## Tuning the density of CuInS2 (I-42d) by biaxial strain in the (001) plane

The target was a density of 4.81 g/cm³ for CuInS2 (I-42d), with a tolerance of 0.01 g/cm³, and the setting to find was the biaxial strain in the (001) plane. All runs used PET-MAD-S 1.6 in UPET 0.3.1. Runs were possible at -2, -1, 0, +1 and +2 % and at no other settings.

At 0 %, the first result was 4.75 g/cm³.

With the result too low, I used the fact that stretching a crystal usually lowers its density to pick the side of the next step. −2 % gave 4.81 g/cm³.

That matched the target of 4.81 g/cm³ within the tolerance, so I stopped.